This search determined the thickness of a film with (10-11) faces at which the density of states near the Fermi level of MgB2 (P6/mmm) equalled 0.170 states/eV per atom within 0.006 states/eV per atom, using HSE06 in the unnamed code. The crystal structures had been relaxed beforehand with r2SCAN. Calculations could be carried out only at 6.3, 8.5, 10.6 and 12.7 Å.

The first run, at 8.5 Å, gave 0.199 states/eV per atom. The result was too high, and by itself it could not show the direction to take. A run at 6.3 Å followed and gave 0.283 states/eV per atom. The last step had gone the wrong way, so the next run was made on the other side, at 10.6 Å. It gave 0.187 states/eV per atom. The change was in the right direction but too small. A run further along, at 12.7 Å, gave 0.170 states/eV per atom. This lay within the tolerance, and no further settings were tried.